**Target maximum zone-centre phonon frequency without LO shift of ZnCdO2 (P-4m2) and the biaxial strain in the (001) plane that yields it**

The aim is to find the biaxial strain in the (001) plane that brings the maximum zone-centre phonon frequency without LO shift of ZnCdO2 (P-4m2) to 514 cm⁻¹, within 2 cm⁻¹. We answer this with LDA in SIESTA. The available settings are limited to -2.4, -1.2, 0, +1.2 and +2.4 %.

At +2.4 %, the first calculation yields 505 cm⁻¹. Because the first run already sits at the end of the available range and its result is too low, the search continues on the one remaining side with +1.2 %, which yields 515 cm⁻¹.

The search therefore ends after two runs, since the result falls within the tolerance. Interpolating between the runs, we estimate that exactly 514 cm⁻¹ is reached at about +1.32 %.